## Control of mean nearest-neighbour distance in HfInN2 (P4/nmm) by share of Hf replaced by Zr

We determine, with PET-MAD-S 1.6 calculations in UPET, the share of Hf replaced by Zr that brings the mean nearest-neighbour distance of HfInN2 (P4/nmm) to 2.2790 Å within 0.0006 Å. Calculations are available only at 0, 25, 50, 75 and 100 %.

The first run, at 100 %, gives 2.2872 Å.

The value from the first run, at the end of the range, is too high. The search therefore continues on the one remaining side with 50 %, which yields 2.2793 Å.

This run is within the tolerance, and the search concludes after two runs.